Density of MgZn4S5 (R3m) as a function of biaxial strain in the (0001) plane

This part of the data set records a search for the biaxial strain in the (0001) plane that brings the density of MgZn4S5 (R3m) to 3.747 g/cm³, to within 0.010 g/cm³, using calculations with r2SCAN in the unnamed plane-wave code. The settings available for runs are -1.5, 0, +1.5 and +3 %, and each run uses exactly one of them.

At 0 %, the starting point, the calculation yields 3.673 g/cm³. The result up to here was too low. Given that stretching a crystal usually lowers its density, the appropriate next setting was -1.5 %, and it gave 3.749 g/cm³. This meets the target of 3.747 g/cm³ within the tolerance, and the search stopped after two runs in total. An interpolation between the runs places the setting for exactly 3.747 g/cm³ at about -1.46 %.